Out of 11 crystals of space group P-4m2, which one has a maximum zone-centre phonon frequency without LO shift of 248 cm⁻¹, within 20 cm⁻¹? We calculate maximum zone-centre phonon frequency without LO shift one candidate at a time with PET-OMat-S in UPET. For each candidate, the mean nearest-neighbour distance is already known from earlier calculations, as shown in the table.

| candidate | mean nearest-neighbour distance (Å) |
|---|---|
| Co4Ni3Cu | 2.46 |
| FeNi3CuPt3 | 2.59 |
| La2GaNiSb4 | 2.99 |
| TiTaO4 | 2.00 |
| Li12MoTeN8 | 2.00 |
| Ni2BiBr | 2.47 |
| Al2Ni3Cu3 | 2.51 |
| Li2CrCoP2 | 2.39 |
| Ca3Hf3Al2C2 | 2.49 |
| Mn2CuAuAs2 | 2.59 |
| VFeNi3Pt3 | 2.62 |

In crystals of space group P-4m2, the trend from earlier results is that the maximum zone-centre phonon frequency without LO shift is mostly lower where the mean nearest-neighbour distance is larger. We'll let that guide the choice.

Starting with TiTaO4, the result is 673 cm⁻¹.

Since the result is above the target, we pick Al2Ni3Cu3 with its larger mean nearest-neighbour distance of 2.51 Å. That gives 319 cm⁻¹.

The linear estimate from the last two results says mean nearest-neighbour distance should be about 2.61 Å. We take VFeNi3Pt3, with 2.62 Å, the closest left, and get 240 cm⁻¹.

So the search stops here: this crystal is the one, found after three runs.